## Matching a target density among crystals of space group P-62m that contain germanium

Among 12 crystals of space group P-62m that contain germanium, which one comes to a density of 13.275 g/cm³, within 0.200 g/cm³? To find out, PET-OMat-S calculations are run in UPET, one crystal at a time. Below, the candidates are listed with their known mean atomic masses.

| candidate | mean atomic mass (u) |
|---|---|
| ScFeGe | 58 |
| Ti3V3Si2Ge | 47 |
| Pd2Ge | 95 |
| TiPdGe | 76 |
| Ti3Co3Si2Ge | 50 |
| TiCoGe | 60 |
| Hf3Co3SiGe2 | 98 |
| Zr3Co3SiGe2 | 69 |
| CoMoGe | 76 |
| Ta6Si2Ge | 135 |
| Hf3Cu4Ge2 | 104 |
| Ti3Co3SiGe2 | 55 |

The choice is guided by a trend seen earlier for crystals of space group P-62m that contain germanium. Those with a higher mean atomic mass mostly show a higher density.

1. For Hf3Co3SiGe2, the first candidate, the result is 10.947 g/cm³.
2. The value falls short, so the next choice is Ta6Si2Ge, with a higher mean atomic mass of 135 u. It comes out at 13.393 g/cm³.

That matches the target 13.275 g/cm³ within the tolerance, and the search ends after two runs.